Calculations with B3PW91 in VASP 6.6.1, one candidate at a time, are to find which of 11 crystals of three elements has a minimum direct gap of 7.3 eV within 0.2 eV. The calculations start from structures relaxed earlier with r2SCAN. The table gives the known mean atomic mass of each candidate.

\begin{tabular}{lrr}
\hline
candidate & structure & mean atomic mass (u) \\
\hline
LiGaO2 & I4\_1/amd & 27 \\
BaTiF6 & R-3m & 37 \\
Ta2ZnO6 & P4\_2/mnm & 58 \\
AlIn4P5 & I-4m2 & 64 \\
AlIn4As5 & I-4m2 & 86 \\
In2AsP & I-42d & 84 \\
HgCdSe2 & Cm & 118 \\
Ca2SiO4 & I4/mmm & 25 \\
LaTaO4 & Cmc2\_1 & 64 \\
GaIn5As6 & P3m1 & 91 \\
Ca2SeS & P4/mmm & 48 \\
\hline
\end{tabular}

The choice is guided by earlier results for crystals of three elements, in which the minimum direct gap is mostly smaller where the mean atomic mass is higher. For GaIn5As6, the first candidate, the minimum direct gap comes out as 0.6 eV. This result is too low, so a crystal with a lower mean atomic mass is taken next: Ca2SiO4, with a mean atomic mass of 25 u. It gives 7.2 eV. This crystal is therefore the one sought, found after two runs.